Screening crystals that contain magnesium by effective electron mass

The aim was to find, among 8 crystals that contain magnesium, one whose effective electron mass is 0.162 mₑ to within 0.009 mₑ, calculating candidates one after another with vdW-DF-C09 in SIESTA. The crystal structures had been relaxed beforehand with r2SCAN.

The band gap of every candidate is available from earlier calculations and is collected here.

```
candidate,structure,band gap (eV)
MgHg3S4,Pm,0.43
MgZn3S4,Pm,2.49
MgZn7O8,Cm,1.15
Mg3ZnSi2Ge2O12,P1,3.13
MgZn3Si2Ge2O12,P1,3.07
MgZnCdO3,Cmc2_1,0.97
MgCd3S4,Pm,1.60
Mg3Hf2O7,Cmc2_1,4.52
```

In earlier results for crystals that contain magnesium, the effective electron mass was mostly larger where the band gap was larger. The search uses this as a guide.

The first candidate is MgHg3S4, whose effective electron mass comes out as 0.063 mₑ. As this falls short of the target, we moved to MgCd3S4, a crystal with a larger band gap (1.60 eV), which gives 0.164 mₑ. That is close enough to the target, 0.162 mₑ, and the search ends with this crystal after two runs.